We sought the thickness of a film with (010) faces at which the mean nearest-neighbour distance of TiVWN3 (Amm2) reaches 2.0413 Å to within 0.0020 Å, using PET-MAD-S 1.6 calculations in UPET. Runs are available at 4.3, 5.7, 7.1 and 8.5 Å and at no other settings.

The first run was performed at 8.5 Å and gave 2.0477 Å. An extreme setting was used for the first run, and its value exceeded the target. The remaining candidates therefore all lay to one side of it. Moving to 5.7 Å gave 2.0172 Å. Since the target falls between the values obtained at 5.7 Å and 8.5 Å, we chose 7.1 Å, which lies between them, and obtained 2.0410 Å. The result is within the tolerance, and no further runs were needed. In total the search took three runs.